We determine, with PET-MAD-S 1.6 calculations in UPET 0.3.1, the pressure that brings the volume per atom of AuSbS2 (P3m1) to 25.0 Å³ within 0.1 Å³. The available settings are limited to 0, 0.5, 1 and 2 GPa.

The search begins at 1 GPa, with a result of 25.6 Å³.

So far the value is too high. The next setting, 2 GPa, is chosen on the side indicated by the fact that pressure lowers the volume per atom, and it gives 25.0 Å³.

This meets the target: 2 GPa, with 25.0 Å³.